**Finding the biaxial strain in the (001) plane that gives SrSiGePbO6 (Pmmm) a target density**

At which biaxial strain in the (001) plane does the density of SrSiGePbO6 (Pmmm) reach 7.485 g/cm³, within 0.030 g/cm³? I answer this with PBE+D3(BJ) calculations in SIESTA. Runs were possible only at -1.5, 0, +1.5 and +3 %, so the answer is limited to these settings.

Starting at +3 %, I get 7.129 g/cm³.

Because stretching a crystal usually lowers its density and the current value is too low, the next setting to try is +1.5 %. It gives 7.303 g/cm³.

Drawing a straight line through the last two results, I expect the target at about -0.1 %. At 0 %, the nearest setting, I get 7.480 g/cm³.

This falls within the tolerance, so I ended the search.